The task is to find, among 16 crystals of space group Cm that contain selenium, a crystal whose volume per atom is 29.11 Å³ to within 0.30 Å³. Each candidate is calculated in turn with r2SCAN+D3(BJ), using the unnamed plane-wave code.

To guide the choice, the table below lists the mean atomic mass of each candidate, which is already known.

```json
[
  {"candidate": "AlGa2Tl3TeSe5", "mean atomic mass (u)": 108.50},
  {"candidate": "CaMg3Se4", "mean atomic mass (u)": 53.61},
  {"candidate": "Nb3ReSe8", "mean atomic mass (u)": 91.39},
  {"candidate": "Ga3In3TeSe5", "mean atomic mass (u)": 89.67},
  {"candidate": "ZrHf3Te5Se3", "mean atomic mass (u)": 125.13},
  {"candidate": "ZrHf2Se5S", "mean atomic mass (u)": 97.24},
  {"candidate": "Sn3Se5S", "mean atomic mass (u)": 87.01},
  {"candidate": "Zr2HfSe2S4", "mean atomic mass (u)": 71.90},
  {"candidate": "Hf2TeSe3", "mean atomic mass (u)": 120.25},
  {"candidate": "Bi2TeSe2", "mean atomic mass (u)": 140.70},
  {"candidate": "Sn2SeS3", "mean atomic mass (u)": 68.76},
  {"candidate": "Zr3Se5S", "mean atomic mass (u)": 77.84},
  {"candidate": "ZrHf3Te3Se3S2", "mean atomic mass (u)": 109.21},
  {"candidate": "BiSb3Te2Se4", "mean atomic mass (u)": 114.53},
  {"candidate": "W2Mo3Se7S3", "mean atomic mass (u)": 86.97},
  {"candidate": "AlGa2In3Se3S3", "mean atomic mass (u)": 70.33}
]
```

Earlier results for crystals of space group Cm that contain selenium show that those with a higher mean atomic mass mostly have a larger volume per atom, and we use this to guide the choice of candidates.

1. As a first candidate we take Ga3In3TeSe5, which gives 28.02 Å³.
2. The result lies below the target. Following the rule of thumb, we pick a crystal whose mean atomic mass is higher, namely ZrHf2Se5S (97.24 u), and obtain 24.90 Å³.
3. Contrary to the rule of thumb, ZrHf2Se5S takes us further from the target. Clearly the mean atomic mass does not decide everything, and the search goes on. Because the value is below the target, we look for a higher mean atomic mass and take ZrHf3Te5Se3 (125.13 u). Its result is 29.07 Å³.

That makes this crystal the one sought, and no further candidates need to be checked.